Here we search for the biaxial strain in the (001) plane that gives BaS (rock salt) a minimum direct gap of 3.68 eV, within 0.01 eV. Each run is a calculation with G0W0@PBE in ABINIT. Keep in mind that the structures were first relaxed with PBEsol, and only then were the values calculated with another method. The available settings are -2, -1, 0, +1 and +2 %, and runs can only be done at these values.

We start at 0 % and get 3.64 eV. This value is below the target. With only one run, we cannot yet tell which direction helps, so we try +2 % next and get 3.68 eV. We have hit the target of 3.68 eV closely enough, so no more runs are needed. In total the search took two runs.